Adjusting strain along [010] under uniaxial stress to obtain a given uniaxial stress for AlIn4As5 (Cm)

I want to find the strain along [010] under uniaxial stress at which AlIn4As5 (Cm) has a uniaxial stress of 1.0 GPa, within 0.2 GPa. For this, I run PET-OMAD-S calculations in UPET. My calculations are restricted to the settings -3, -1.5, +1.5 and +3 %, so I cannot evaluate any value in between.

My first calculation is at −3 %, with a result of −2.2 GPa.
The result so far is too low. Since more stretching needs more tensile stress, I move to −1.5 %, which gives −1.1 GPa.
Drawing a straight line through the last two runs puts the target at roughly +1.4 %. I take +1.5 %, the nearest available, and get 1.0 GPa.
That meets the target of 1.0 GPa within the tolerance, and the search ends after three runs.